Target static permittivity: candidates among crystals that contain nitrogen

Among 14 crystals that contain nitrogen, we look for a static permittivity of 54.68 within 2.00, calculating one candidate after another with PBE in VASP. Below is the minimum direct gap of each candidate, as obtained in earlier calculations.

```
candidate  structure  minimum direct gap (eV)
Al3BN4          P3m1                     4.20
GaN        NiAs type                     1.32
GaInB2N4       P-42m                     1.76
GaAlN2            Pm                     2.74
AlGaB2N4        P3m1                     3.65
Al2GaAsN2       P2_1                     2.01
Mg2SiSnN4        I-4                     2.32
Sc2AlN3        I-4m2                     2.40
Y2ScInN4        C2/m                     1.45
YAl3N4          P3m1                     2.65
BC2N          P222_1                     2.11
ZnSiN2        P2_1/c                     3.19
ZrSi5N8         R-3m                     1.59
AlNO4            I-4                     6.20
```

Earlier results for crystals that contain nitrogen show that those with a larger minimum direct gap mostly have a lower static permittivity. This guides the choice of candidates. The calculation for GaInB2N4, the first candidate, yields a static permittivity of 14.69. Too low. The next choice is GaN, whose minimum direct gap of 1.32 eV is smaller, and its result is 69.68. The straight line through the last two results reaches the target at a minimum direct gap of about 1.44 eV. Next is Y2ScInN4, whose minimum direct gap of 1.45 eV is nearest, and the result is 54.78. With 54.78, Y2ScInN4 reaches the target of 54.68 after three runs.